Screening crystals of three elements for a chosen minimum direct gap

Task: find which of 11 crystals of three elements had a minimum direct gap of 3.249 eV, within 0.100 eV. The minimum direct gap was calculated with PBE+D3(BJ) in GPAW, one candidate at a time.

For each candidate the formation energy had been calculated before. The table gives these values.

```
candidate  structure  formation energy (eV/atom)
Bi2TeSe         P3m1                     -0.2581
SiSn3S8         C2/m                     -0.5682
MgSn3O4         Amm2                     -1.5737
Ga6SeS5           Cm                     -0.6975
SiSn4Se10      P-3m1                     -0.3397
BAsO4            I-4                     -1.6480
Sn4Se5S3          Pm                     -0.4368
Hf2SnS6        P-3m1                     -1.3195
ScGaCl6           R3                     -1.7396
InB5N6         P-62m                     -0.6883
LiAlBr4        P-4m2                     -1.1826
```

Guide for the choice: in earlier results for crystals of three elements, those with a higher formation energy mostly had a smaller minimum direct gap.

First candidate: MgSn3O4. Its minimum direct gap came out as 2.036 eV. To bring the value up toward the target, a lower formation energy was tried: ScGaCl6, at -1.7396 eV/atom, which gave 3.307 eV. That matched the target of 3.249 eV within the tolerance, and the search among crystals stopped here.